Using VASP 6.6.1 with BEEF-vdW, mean nearest-neighbour distance is calculated candidate by candidate to find which of 11 crystals of space group Amm2 reaches 2.51 Å within 0.02 Å. Below, the candidates are listed with their known mean atomic mass.

```
candidate    mean atomic mass (u)
Al3InAs4                       62
La2ZnSi                        93
Al3InSb4                       85
Ti2Pd3MoGe3                    81
La2SiGe                        95
W2Si3Ge                        87
TaNbN2                         75
CdAu2GeS4                      88
Al3InP4                        40
Nb2PtW                        141
PtWMo2                        143
```

For crystals of space group Amm2, earlier results show that a higher mean atomic mass mostly goes with a larger mean nearest-neighbour distance. This trend guides the choice of the next candidate.

1. The calculation for Al3InP4 comes first and returns 2.40 Å.
2. A higher mean atomic mass is needed, and Al3InAs4 (62 u) is calculated next, returning 2.51 Å.

Matching the target of 2.51 Å, this crystal is the one sought, found after two runs.